Finding the biaxial strain in the (0001) plane that gives SnC (P6_3mc) a chosen minimum direct gap

Runs with PW91 in PySCF 2.15.1 are used to find the biaxial strain in the (0001) plane that brings the minimum direct gap of SnC (P6_3mc) to 1.36 eV, within 0.03 eV. Relaxation of the structures was done separately, with PBE. Calculations are available only at 0, +1.2, +2.4 and +3.6 %.

The first result, at +3.6 %, is 0.91 eV. Too low at the end of the range: the first run leaves only one side to search. Running +2.4 % next gives 1.13 eV. Through the last two results, a straight line meets the target at about +1.1 %, so the next run is at +1.2 %. It gives 1.36 eV. That lies close enough to the target of 1.36 eV, and the search stops here.